The question is at which pressure the maximum zone-centre phonon frequency without LO shift of Al4TeSeS2 (P3m1) reaches 470.8 cm⁻¹, within 2.0 cm⁻¹. Calculations with r2SCAN+D3(BJ) in the unnamed code provide the answer. Calculations are available only at 0, 1.5, 3 and 6 GPa, so the search is confined to these settings.

The value obtained at 6 GPa, the starting point, is 506.3 cm⁻¹. With the first run placed at one end of the range of settings and its result too high, the remaining candidates all lay on one side, and the following run, at 3 GPa, gave 489.4 cm⁻¹. A linear estimate based on the two most recent runs places the target near −0.3 GPa, so the next calculation is made at 0 GPa, the closest available setting. It yields 470.9 cm⁻¹. This lies within the tolerance, and the search ended there.